Task: find the pressure at which the change in volume per atom of AgInTe2 (I-42d) reaches -3.24 %, within 0.20 %. Calculations use PET-MAD-S 1.6 in UPET. The calculations cover 0.5, 1, 1.5 and 2 GPa. No other settings are available.

The first run is at 0.5 GPa. It gives -1.20 %. Too high on the first run, which used an end setting. The remaining settings all lie on one side. Next: 1.5 GPa. Result: -3.36 %. The result is close enough to -3.24 %. The search ends here, after two runs.